Point defects in crystals that contain nitrogen screened for a target defect formation energy

The task is to find, among 12 point defects in crystals that contain nitrogen, one whose defect formation energy equals 3.42 eV within 0.20 eV. Calculations with MACE-MPA-0+D3(BJ) in MACE are done one candidate at a time.

Earlier calculations give the outward shift of the neighbours for every candidate. The following table lists them.

\begin{tabular}{lrrr}
\hline
candidate & crystal structure & defect & mean outward shift of neighbours (Å) \\
\hline
Al2GaN3 & Cm & Ga vacancy (site 1 of 2), cell of 35 atoms & 0.15 \\
Sc4InN5 & I4/m & Sc vacancy, cell of 29 atoms & 0.14 \\
Si2Ge3SnN8 & Pm & N vacancy (site 4 of 8), cell of 27 atoms & -0.10 \\
Sc3AlInN5 & Cm & N vacancy (site 3 of 5), cell of 29 atoms & 0.09 \\
Sc3AlIn2N6 & P4mm & Sc vacancy (site 2 of 3), cell of 47 atoms & 0.15 \\
Ga6PN5 & Cm & N vacancy (site 2 of 5), cell of 23 atoms & -0.10 \\
Ge3N4 & P6\_3/m & N vacancy (site 1 of 2), cell of 27 atoms & -0.13 \\
Al2Ga3InN6 & Cm & N vacancy (next to 2 Al and 2 Ga), cell of 35 atoms & -0.05 \\
AlGaInN3 & P3m1 & Ga vacancy, cell of 23 atoms & 0.13 \\
HfTiN2Cl2 & Pmm2 & Cl vacancy (next to 2 Ti), cell of 23 atoms & 0.13 \\
HfNCl & Pmmn & Cl vacancy, cell of 23 atoms & 0.10 \\
SiGeN2O & Cm & O vacancy (next to 2 Si), cell of 29 atoms & -0.25 \\
\hline
\end{tabular}

Earlier results suggest a rule that holds for point defects in crystals that contain nitrogen. Where the outward shift of the neighbours is larger, the defect formation energy is mostly higher as well. We follow this rule in choosing candidates.

1. We begin with the Sc vacancy in Sc3AlIn2N6. The result is 6.80 eV.
2. The result lies above the target. We therefore turn to a crystal with a smaller outward shift of the neighbours: the N vacancy in Si2Ge3SnN8, at −0.10 Å. Its value is 3.35 eV.

This is the crystal we were looking for.